Goal: a lattice parameter b of 7.2830 Å ± 0.0300 Å for ZnSe (wurtzite), by varying the share of Zn replaced by Hg. Calculations: r2SCAN, VASP. Only the settings 0, 25, 50, 75 and 100 % are available for runs.

A first run at 25 % yields 7.0916 Å. Too low, so a probe at 0 % follows and gives 6.9292 Å. Drawing a straight line through the last two results gives roughly 54 %. The closest setting, 50 %, yields 7.2732 Å. This matches 7.2830 Å within the tolerance. The search ends after three runs.